Which of the sodium-doped crystals has the wanted change in volume per atom?

The task is to pick from 13 sodium-doped crystals the one whose change in volume per atom comes within 0.20 % of 2.11 %. Calculations with PBE in Quantum ESPRESSO are run for one candidate at a time. From earlier calculations we have the distance to the site's neighbours for each candidate. These values are shown below.

```
candidate  crystal structure                      defect  mean distance to neighbours (Å)
Ca4InBi                 P4mm  Na-doped, cell of 24 atoms                           3.8413
LiNbO3                   R-3  Na-doped, cell of 40 atoms                           2.3344
LiAlO2              P4_12_12  Na-doped, cell of 32 atoms                           2.2227
Rb                       bcc  Na-doped, cell of 32 atoms                           4.6345
Sr2LiCoN2           P4_2/mnm  Na-doped, cell of 24 atoms                           2.2181
SrS                rock salt  Na-doped, cell of 32 atoms                           3.0588
Pb3TeSe2                C2/m  Na-doped, cell of 30 atoms                           3.1497
K2CaC2O6                R-3m  Na-doped, cell of 44 atoms                           2.9389
SrTiO3      cubic perovskite  Na-doped, cell of 40 atoms                           2.8119
ZrNi2            cubic Laves  Na-doped, cell of 24 atoms                           2.9240
ZnCO3                   R-3c  Na-doped, cell of 40 atoms                           2.3346
Li2TaNbO6                 R3  Na-doped, cell of 40 atoms                           2.3399
LiHF2                   R-3m  Na-doped, cell of 64 atoms                           2.2544
```

Earlier results for sodium-doped crystals show that distance to the site's neighbours and change in volume per atom mostly move in opposite directions, so that a larger distance to the site's neighbours tends to go with a smaller value of change in volume per atom. We use this to guide the choice among the candidates.

For Na-doped ZnCO3, our first candidate, the result is 2.58 %.

The value lies above the target, so the next candidate should have a larger distance to the site's neighbours. We take Na-doped Li2TaNbO6, with 2.3399 Å, and obtain 2.20 %.

This crystal is therefore the one we were looking for.